To find the share of Sn replaced by Ca at which SnSe (rock salt) had a volume per atom of 27.441 Å³, within 0.060 Å³, a series of PET-MAD-S 1.6 calculations was run in UPET. Runs were possible at 0, 25, 50, 75 and 100 % and at no intermediate or further settings.

The first value obtained, at 75 %, was 26.500 Å³. Too low a value had been obtained, and with only one run the direction was unclear. At 100 %, the second run gave 26.246 Å³. The change had been in the wrong direction, so 25 %, on the opposite side, was tried next and gave 27.174 Å³. Drawing a straight line through the last two results placed the target near 3 %. The closest setting available was 0 %, and it gave 27.401 Å³. The result lay within the tolerance of the target, so the search for 27.441 Å³ was complete after four runs.